**Which of the crystals of four elements has the wanted minimum direct gap**

Goal: a minimum direct gap of 0.404 eV, within 0.100 eV. Candidates: 15 crystals of four elements. Method: r2SCAN in VASP 6.6.1, one candidate per run. The table below gives the mean nearest-neighbour distance for each candidate. The values come from earlier calculations.

```
candidate    structure  mean nearest-neighbour distance (Å)
Y6ScAlN8          P2/m                                2.355
K6NbSbSe8           R3                                2.772
Y2TaNbO8            C2                                1.959
ZrHf2Ge2O10        R3m                                2.085
BeCd4Te3Se2         Cm                                2.574
Si2GeSnO8          P-1                                1.806
Mg2ScTaO6       P4/mmm                                2.071
CdSnTeSe          Ima2                                2.832
CaHgC2O6           R-3                                1.507
GeSn4PbTe6        C2/m                                3.112
YNbPb2O6        P4/mmm                                2.191
ScAl2InN4         P3m1                                1.946
Cd6Te2Se3S        P3m1                                2.663
Hf4NiPt3Ge4        R3m                                2.588
HfGeSn2As4          Cm                                2.507
```

Among crystals of four elements, earlier results link mean nearest-neighbour distance and minimum direct gap. A larger mean nearest-neighbour distance mostly means a smaller minimum direct gap. We pick candidates on that basis.

1. YNbPb2O6 is calculated first. Its minimum direct gap is 1.497 eV.
2. The value is too high. A larger mean nearest-neighbour distance should help, so we try Hf4NiPt3Ge4 (2.588 Å). It gives 1.507 eV.
3. This is further from the target, not closer. So the mean nearest-neighbour distance is not the only factor. We go on with the search after Hf4NiPt3Ge4. With the value above the target, GeSn4PbTe6 is tried next for its larger mean nearest-neighbour distance of 3.112 Å. The result is 0.350 eV.

This is the crystal we were looking for.